The aim is to find the pressure at which SrZrAl2O6 (Imm2) has a lattice parameter a of 5.37 Å, within 0.01 Å. The runs use PBE in VASP 6.6.1. The possible settings are 0, 1.5, 3 and 6 GPa. Values between them were not calculated.

The search starts at 3 GPa. This gives 5.33 Å. The last result was too low. In general, pressure usually shortens the lattice parameters. This led to 1.5 GPa as the next setting, with a result of 5.35 Å. A straight line through the last two runs reaches the target at about 0.0 GPa. The nearest available setting is 0 GPa. It gives 5.37 Å. This is within the tolerance, and the search ended.

Each run described above is listed below. The rows follow the order of the runs.

```
pressure (GPa)  a (Å)
3                5.33
1.5              5.35
0                5.37
```